The aim is to find the biaxial strain in the (100) plane that brings the mean nearest-neighbour distance of ZrGeO4 (Pmn2_1) to 1.959 Å, to within 0.003 Å. Each run is a calculation with PET-OMAD-S in UPET. Calculations are available only at -1.5, 0, +1.5 and +3 %.

The calculation at +3 %, the first in the series, gives 1.978 Å. The value found up to this point is too high. Stretching a crystal usually moves its atoms apart, so the search moves to +1.5 %, where the result is 1.960 Å. This meets the target of 1.959 Å within the tolerance, which ends the search.